Target mean nearest-neighbour distance of Mg2Zn3O5 (Imm2): search over strain along [100] under uniaxial stress

At which strain along [100] under uniaxial stress does the mean nearest-neighbour distance of Mg2Zn3O5 (Imm2) reach 1.9824 Å, within 0.0007 Å? Calculations with MACE-MPA-0 in MACE 0.3.16 answer this. Calculations can be run at -4.5, -3, -1.5 and 0 % only.

The search starts at 0 %, with a result of 1.9911 Å.

The current value is too high. It is known that stretching a crystal usually moves its atoms apart. The next setting is therefore −1.5 %, giving 1.9878 Å.

A straight line through the last two runs reaches the target at about −4.0 %. The nearest available setting, −4.5 %, gives 1.9809 Å.

Since the target falls between the results at −4.5 % and −1.5 %, the next run is at −3 %: 1.9844 Å.

No setting meets the tolerance. The target of 1.9824 Å lies between the results for the neighbouring settings −4.5 % and −3 %, but neither is close enough. The closer is −4.5 %, with 1.9809 Å. A straight line between the two reaches the target at about −3.9 %.